For InI (Cmcm), the pressure giving a density of 6.0 g/cm³ (within 0.1 g/cm³) is determined by r2SCAN calculations in GPAW. Runs can be made at 0, 1.5, 3 and 6 GPa and at no other settings.

We start at 0 GPa and obtain 5.4 g/cm³. Because pressure raises the density, a value that is too low points to the next setting, 3 GPa. It gives 6.1 g/cm³. The result is within tolerance, which ends the search after two runs. Exactly 6.0 g/cm³ corresponds, by interpolation, to about 2.57 GPa.